A search for a target density of ZrTi6N7 (C2/m) by adjusting the biaxial strain in the (001) plane

Using PBEsol in Quantum ESPRESSO, we search for the biaxial strain in the (001) plane that gives ZrTi6N7 (C2/m) a density of 5.970 g/cm³, within 0.010 g/cm³. At settings other than -1.6, -0.8, 0, +0.8 and +1.6 %, no runs could be done.

The first run, at +1.6 %, gives 5.715 g/cm³. Up to this point the value was too low. It is known that stretching a crystal usually lowers its density, so the search moved to +0.8 % and obtained 5.776 g/cm³. The last two runs give a linear estimate of about -1.74 %. The nearest setting to this is -1.6 %, where the result is 5.965 g/cm³. This meets the target within the tolerance, which ended the search.